We look for the share of O replaced by S at which the lattice parameter c of WMoO4 (Cmmm) equals 2.6794 Å, allowing a tolerance of 0.0200 Å. The answer comes from calculations with PBEsol in VASP. Keep in mind that runs exist only for 0, 25, 50, 75 and 100 %, so the answer must be one of these settings.

The search starts at 100 %, and the value there is 3.1772 Å. The search began at one boundary of the settings, where the value proved too high. Moving to the only side left, it tries 75 % and finds 3.0751 Å. The last step went the right way but not far enough, so the next run goes further, to 25 %. It gives 2.8136 Å. The direction was right but the step too short. A run further on, at 0 %, gives 2.6890 Å. The value is within the tolerance, which completes the search after four runs.